I want to find the biaxial strain in the (001) plane at which the volume per atom of InCu7O4 (C2/m) reaches 14.569 Å³, within 0.010 Å³, using MACE-MPA-0 calculations in MACE 0.3.16. I can only run the calculations at 0, +1.2, +2.4 and +3.6 %.

Run 1 at 0 %: 14.440 Å³. Result is too low. From physics, stretching a crystal usually gives it more volume. Next I ran +1.2 %, and it gave 14.508 Å³. A straight line through the last two runs reaches the target at about +2.3 %. The nearest setting available is +2.4 %, which gives 14.570 Å³. +2.4 % gives 14.570 Å³ and meets the target of 14.569 Å³. Total: three runs.

Below is each run I described above, listed in the order of running.

```
strain (%)	volume per atom (Å³)
0	14.440
1.2	14.508
2.4	14.570
```